Searching crystals that contain nickel for a target maximum lasting d-shell moment

Among 12 crystals that contain nickel, we look for a maximum lasting d-shell moment of 1.82 μB, with a tolerance of 0.07 μB. The maximum lasting d-shell moment is calculated with PBEsol+DMFT in w2dynamics 1.1.5 on the bands of Quantum ESPRESSO 7.5, one crystal after another. We took the structures as relaxed with r2SCAN and did not relax them again. The DMFT results are for the paramagnetic state at 600 K.

The maximum instantaneous d-shell moment of each candidate is known from previous calculations and is given in the table.

\begin{tabular}{lr}
\hline
candidate & max. instantaneous moment of a d shell (μB) \\
\hline
Ta2NiO6 (Cmmm) & 1.9 \\
GaNi3 (Cu3Au type) & 1.0 \\
AlNi2AgTe4 (I-42m) & 1.0 \\
NiCu3 (P6\_3/mmc) & 1.0 \\
NiSiGe (P4/nmm) & 1.0 \\
CoNi3 (I4/mmm) & 1.8 \\
Ni3AuSn2 (P6/mmm) & 1.0 \\
NiCu2Sn (Amm2) & 1.0 \\
InNiBi (half-Heusler) & 0.9 \\
Ni4AgSn2Sb (I4/mmm) & 0.9 \\
Ba3NiO4 (I4/mmm) & 1.9 \\
MnCo5Ni2 (I4/mmm) & 3.4 \\
\hline
\end{tabular}

In earlier results for crystals that contain nickel, a larger maximum instantaneous d-shell moment usually came with a larger maximum lasting d-shell moment. The search makes use of this. Our first choice is InNiBi, with a result of 0.05 μB. This is too low, so we go to a crystal with a larger maximum instantaneous d-shell moment: Ta2NiO6, whose maximum instantaneous d-shell moment is 1.9 μB. It gives 1.86 μB. This is the crystal we were after, which ends the search after two runs.